Volume per atom of GaSb (zinc blende) as a function of share of Sb replaced by P

The search described here concerns the share of Sb replaced by P at which the volume per atom of GaSb (zinc blende) attains 23.33 Å³, allowing a deviation of 0.40 Å³. It relies on calculations with PBEsol, run in VASP 6.6.1. Calculations can be performed only at the following settings: 0, 25, 50, 75 and 100 %.

The search begins at 25 %, where the result is 26.23 Å³.

The value exceeds the target, but one run gives no indication of the direction to take. A second run at 50 % gives 24.06 Å³.

The direction of the last step was correct, but its size was insufficient, so a run at 75 %, beyond the previous setting, follows. It gives 22.03 Å³.

The target of 23.33 Å³ is bracketed by the results for 50 % and 75 %, which are neighbours among the available settings, and neither is within the tolerance. The setting 50 % comes nearest, with 24.06 Å³, and a straight-line interpolation suggests that the target corresponds to about 59 %.